Among 10 crystals of space group I-4m2, one with an effective hole mass of 3.810 mₑ within 0.004 mₑ is searched for. Each candidate is calculated in turn with PBEsol using ABINIT. The table below lists the band gap of every candidate, as obtained in earlier calculations.

<table>
<tr><th>candidate</th><th>band gap (eV)</th></tr>
<tr><td>HfGeO4</td><td>3.042</td></tr>
<tr><td>AlGa2AsP2</td><td>1.347</td></tr>
<tr><td>AlGa2Sb2P</td><td>0.448</td></tr>
<tr><td>Al2InSbAs2</td><td>0.627</td></tr>
<tr><td>Al5Sb3As2</td><td>0.716</td></tr>
<tr><td>Zn2HgSe2S</td><td>0.374</td></tr>
<tr><td>GaIn2P3</td><td>0.745</td></tr>
<tr><td>AlIn2AsP2</td><td>0.845</td></tr>
<tr><td>Al3SbAs2</td><td>1.093</td></tr>
<tr><td>Zn2CdSe2S</td><td>1.019</td></tr>
</table>

The choice is guided by a trend seen in earlier results for crystals of space group I-4m2: the band gap and the effective hole mass mostly rise together. Al3SbAs2 is calculated first, giving 0.205 mₑ. Since the value is too low, HfGeO4 is calculated next for its larger band gap of 3.042 eV. The result is 3.808 mₑ. The crystal sought is thus identified after two runs.